Question: which of 14 crystals that contain oxygen has a mean nearest-neighbour distance of 2.1009 Å, within 0.0200 Å? We calculate the mean nearest-neighbour distance one candidate at a time, using LAK in VASP 6.6.1. For all candidates, the mean atomic mass is known in advance:

```
candidate             mean atomic mass (u)
HfO2 (rutile)                         70.2
SnPbBiSbCl2O4 (Amm2)                  79.2
BaZrAl2O6 (P4/mmm)                    37.9
BaSrZrSnO6 (F-43m)                    53.1
Hf3GeO8 (Cmmm)                        61.3
ScAl2InO6 (R3)                        31.0
BaTiO3 (Amm2)                         46.6
LuGaO3 (P6_3/mmc)                     58.5
SrHf2PbO6 (Pmm2)                      74.8
RbSn4P3O12 (F-43c)                    42.3
ZrSn2Pb3O9 (Pmm2)                     72.9
SnSiO4 (F-43m)                        35.1
BaSrZrTiO6 (F-43m)                    46.0
NbVWMoO10 (Pmm2)                      41.7
```

The choice is guided by earlier results for crystals that contain oxygen. They show that a higher mean atomic mass mostly comes with a larger mean nearest-neighbour distance.

Candidate 1 is NbVWMoO10. It gives 1.7643 Å.

The value falls short. HfO2 has a higher mean atomic mass, namely 70.2 u. We calculate it and get 2.0914 Å.

The result is close enough to the target. So this crystal is the one we wanted.